Among 9 crystals of two elements, I searched for one with a density of states near the Fermi level within 0.02 states/eV per atom of 0.48 states/eV per atom, calculating the candidates one at a time with optB88-vdW in VASP. The structures used here were relaxed beforehand with PBE+D3(BJ). The table below gives the known mean atomic mass of every candidate.

\begin{tabular}{lrr}
\hline
candidate & structure & mean atomic mass (u) \\
\hline
IrS2 & P6\_3/mmc & 85.45 \\
ZrTe2 & CdI2 type & 115.47 \\
TaSe2 & CdI2 type & 112.96 \\
NbS2 & CdI2 type & 52.34 \\
PtSe2 & CdI2 type & 117.67 \\
VSe2 & CdI2 type & 69.63 \\
IrS2 & CdI2 type & 85.45 \\
TiCl2 & CdI2 type & 39.59 \\
PdS2 & CdI2 type & 56.85 \\
\hline
\end{tabular}

For crystals of two elements, earlier results indicate that a higher mean atomic mass mostly goes with a smaller value of density of states near the Fermi level, and I chose the candidates with this in mind. I started with ZrTe2, which gives 0.33 states/eV per atom. Since the result is too low, the next candidate has a lower mean atomic mass. I chose IrS2 (P6_3/mmc) (85.45 u), which gives 0.80 states/eV per atom. A straight line through the last two results puts the target at a mean atomic mass of about 105.89 u. Of the remaining candidates, TaSe2 comes closest (112.96 u), and it gives 0.49 states/eV per atom. I therefore take this crystal as the answer to the search, after three runs in total.